### Which of the crystals that contain antimony meets a target minimum direct gap?

From a pool of 14 crystals that contain antimony, one candidate at a time is calculated with RPBE in GPAW, with the goal of finding a minimum direct gap of 0.387 eV to within 0.050 eV. Prior to these calculations, all structures were relaxed using PBEsol. Known values of the mean atomic mass for all candidates are summarised as follows.

| candidate | mean atomic mass (u) |
|---|---|
| GaB2Sb3 (Cc) | 76.1 |
| AlGaInSb3 (Imm2) | 96.1 |
| Al6Sb5As (Pm) | 70.5 |
| LiSbS2 (R-3m) | 48.2 |
| Al3SbP2 (I-4m2) | 44.1 |
| Al3Sb5As4P4 (P1) | 69.6 |
| AlGa2Sb3 (Imm2) | 88.6 |
| In2BSbAs2 (Imm2) | 85.3 |
| Al2Ga4SbP5 (Cm) | 50.8 |
| AuW2SbO8 (P2) | 67.9 |
| Na3Sb (P6_3/mmc) | 47.7 |
| BiSb3Te4Se2 (Cm) | 124.3 |
| SrMnSbF (P4/nmm) | 70.8 |
| Li7SbO6 (R3) | 19.0 |

Earlier results for crystals that contain antimony indicate that those with a higher mean atomic mass mostly have a smaller minimum direct gap, and this trend guides the choice of candidates. We begin with Li7SbO6, for which the minimum direct gap is 4.015 eV. With the value too high, a higher mean atomic mass is sought, and BiSb3Te4Se2 (124.3 u) is selected. It returns 0.204 eV. The result is below the target, so AlGaInSb3, with a lower mean atomic mass of 96.1 u, is calculated next and gives 0.353 eV. As this matches the target within the tolerance, the crystal sought has been found and the search terminates.